We want the minimum direct gap of GaInSbP (R3m) to come to 0.36 eV, within 0.01 eV, by changing the biaxial strain in the (0001) plane. Calculations with r2SCAN in VASP 6.6.1 show when it does. The structures themselves were relaxed with PBEsol, not with the method used for the values. The choice is limited to -1.5, -0.75, 0, +0.75 and +1.5 %, the only settings at which runs can be made.

The search begins at 0 %, which gives 0.40 eV. That is too high, and one run does not show which way to go, so we try +1.5 %. It gives 0.30 eV. A linear estimate from the last two runs points to about +0.60 %, so we run at +0.75 %, the closest setting, and get 0.35 eV. This meets the target within the tolerance, and the search ends.

All runs described so far are collected in the following table in the order of calculation.

```
strain (%)	minimum direct gap (eV)
0	0.40
1.5	0.30
0.75	0.35
```